## Finding the pressure that gives ZrTaGe2 (Pmm2) a chosen density

Which pressure gives ZrTaGe2 (Pmm2) a density of 10.4 g/cm³, within 0.1 g/cm³? Calculations with PBEsol, carried out in VASP, settle this. No settings other than 0, 2.5, 5 and 10 GPa can be run.

At 0 GPa, the first calculation gives 9.8 g/cm³.
Because pressure raises the density, the search can respond to a value that is too low in a definite way. It continues with 5 GPa. That run gives 10.1 g/cm³.
A linear estimate based on the two most recent runs gives about 10.0 GPa. The nearest setting available is 10 GPa, and the result there is 10.4 g/cm³.
With this value the target is reached within the tolerance. The search is complete.

The following table summarizes every run in chronological order.

```
pressure (GPa)  density (g/cm³)
0                           9.8
5                          10.1
10                         10.4
```